Finding the biaxial strain in the (100) plane that gives TiCo2Ni (P4/mmm) the desired density

At which biaxial strain in the (100) plane does the density of TiCo2Ni (P4/mmm) come to 8.36 g/cm³, within 0.01 g/cm³? The question was answered with PBEsol calculations carried out in GPAW. Runs are available at -1.6, -0.8, 0, +0.8 and +1.6 % and at no other settings, which means the setting in question can only be one of these.

A first calculation at 0 % yields 8.30 g/cm³. It is known that stretching a crystal usually lowers its density. With the current value too low, this pointed the search toward -1.6 %, and the run there gave 8.42 g/cm³. A straight line through the last two runs reaches the target at about -0.80 %, so the nearest available setting, -0.8 %, is taken next and gives 8.36 g/cm³. After three runs, the setting -0.8 % gives 8.36 g/cm³ and thus meets the target of 8.36 g/cm³.